A search for a target volume per atom of TaNb2VO10 (Cm) by adjusting the pressure

Using PBEsol in VASP, we search for the pressure that gives TaNb2VO10 (Cm) a volume per atom of 12.87 Å³, within 0.07 Å³. At settings other than 0, 2, 4, 6 and 8 GPa, no runs could be done.

A first run at 0 GPa results in 13.15 Å³. Up to this point the value was too high. It is known that pressure lowers the volume per atom, so the search moved to 2 GPa and obtained 12.90 Å³. This is within the tolerance, so the search ended after two runs.